# Setting the minimum direct gap of SF6 (Im-3m) by adjusting the pressure

At which pressure does the minimum direct gap of SF6 (Im-3m) come to 6.020 eV, within 0.010 eV? This is determined here with rev-vdW-DF2 calculations carried out in Quantum ESPRESSO. It should be kept in mind that the runs are restricted to the settings 0, 2, 4, 6 and 8 GPa.

As a starting point, a run at 0 GPa yields 5.868 eV. The search began at one of the two extreme settings, and the value obtained there was too low. This leaves only the settings on a single side as options, and 4 GPa was run next. It gave 5.942 eV. A linear estimate from the last two points puts the target at roughly 8.2 GPa. The next run is therefore made at 8 GPa, the nearest available setting, and gives 6.092 eV. The last two runs define a straight line that crosses the target at about 6.1 GPa. Of the available settings, 6 GPa is closest, and it yields 6.014 eV. With this result the target of 6.020 eV is met within the tolerance, and the search ends.